### Matching a wanted transverse speed of sound within crystals of space group F-43m

The task: find, among 11 crystals of space group F-43m, a crystal whose transverse speed of sound is 2.236 km/s within 0.050 km/s. We run SevenNet-0 in SevenNet, one candidate at a time. For all candidates the mean atomic mass is known in advance:

```
candidate   mean atomic mass (u)
YHfNi4                     83.69
TiNbRuMo                   84.45
ZrMnAlCo                   58.02
CaLaTiAlO6                 34.98
AlAgRhRu                   84.71
NaMg4Sc                    27.53
LiLuRhSb                  101.64
Be4CdCu                    35.33
TiNbCo4                    62.75
GaInSb2                   107.02
TaNbCo4                    84.93
```

The choice follows a trend seen for crystals of space group F-43m. Earlier results show that a higher mean atomic mass mostly comes with a lower transverse speed of sound.

For GaInSb2, the first candidate, the transverse speed of sound is 1.549 km/s. Since that is too low, we choose TaNbCo4, with a lower mean atomic mass of 84.93 u, and obtain 2.230 km/s. This is the crystal we were after, found after two runs.